Wanted is the share of Sc replaced by Lu at which the lattice parameter a of ScAuSn (half-Heusler) comes to 6.454 Å, give or take 0.007 Å. The answer comes from calculations with r2SCAN+rVV10 in the unnamed plane-wave code. Results can be obtained at 0, 25, 50, 75 and 100 % only.

At 75 %, the first calculation gives 6.540 Å. This is too high. One run does not show which way to go, so a second run follows at 25 %. It gives 6.474 Å. A straight line through the last two runs reaches the target near 10 %. The nearest available setting is 0 %, which gives 6.439 Å. The target 6.454 Å is bracketed by two neighbouring settings, 0 % and 25 %. Both results lie outside the tolerance. So no setting is found. The closest is 0 %, which gives 6.439 Å. Linear interpolation suggests about 11 %.